We want the thickness of a film with (110) faces at which RuSi (CsCl type) has a density of states near the Fermi level of 0.34 states/eV per atom. A deviation of up to 0.02 states/eV per atom is acceptable. The calculations use PBEsol in Quantum ESPRESSO 7.5. Only the settings 4.1, 6.2, 8.2 and 10.3 Å are available for the calculations.

The first run is at 4.1 Å. It gives 0.79 states/eV per atom.
The first setting lies at the end of the range. Its value is too high. So the search continues on the one side that is left, with 8.2 Å. This gives 0.42 states/eV per atom.
That step was in the right direction, but too short. The next run is at 10.3 Å. It yields 0.35 states/eV per atom.
The value matches the target within the tolerance. The search is complete after three runs.

Here are all the runs in a single table. The rows follow the sequence of the work.

```
thickness (Å)  DOS within 0.2 eV of the Fermi level (states/eV per atom)
4.1                                                                 0.79
8.2                                                                 0.42
10.3                                                                0.35
```